The question for Ca3BBr3N2 (R32) is at which biaxial strain in the (0001) plane its band gap reaches 3.630 eV, within 0.004 eV. We answer it with r2SCAN calculations in VASP 6.6.1. The choice is restricted to the settings we can actually run, which are 0, +1, +2 and +3 %.

Starting point: 0 %, which gives 3.712 eV. Run one was already at the end of the range, and the value was too high. That leaves one direction to go, so the next run used +2 %. Result: 3.663 eV.

From the last two runs, a linear estimate lands at about +3.3 %. The closest setting we can use is +3 %. Result: 3.632 eV. That result is within the tolerance, which wraps up the search after three runs.